**Search for the biaxial strain in the (001) plane that gives LiF (rock salt) a target band gap**

At which biaxial strain in the (001) plane does LiF (rock salt) have a band gap of 8.879 eV? A deviation of up to 0.008 eV is accepted. The search uses PBE calculations run in VASP. No runs can be made at settings other than -0.5, 0, +0.5 and +1 %.

The first setting is +0.5 %. It yields 8.826 eV. This value is too low. One run does not show which way to go. A second run is therefore made at −0.5 %. It gives 8.921 eV. By a straight line through the last two points, the target lies near −0.06 %. 0 % is the nearest setting available. It yields 8.884 eV. This lies within the tolerance. The search ends after three runs.